We want the pressure at which HgTe (zinc blende) has a volume per atom of 32.827 Å³, give or take 0.200 Å³. I used WC in ABINIT to find it. Any run would have to use one of 0, 1, 2 and 4 GPa.

Starting at 0 GPa, I got 34.835 Å³. The current value is too high. The relevant fact here is that pressure lowers the volume per atom. Following it, the next setting is 2 GPa. That run gives 33.382 Å³. The change went the right way but fell short. Going on to 4 GPa gives 32.222 Å³. Between the neighbouring settings 2 GPa and 4 GPa, the result passes through 32.827 Å³. Neither of them lands within the tolerance, though. 2 GPa comes closest, with 33.382 Å³. If the result changed linearly between them, the target would sit at roughly 3.0 GPa.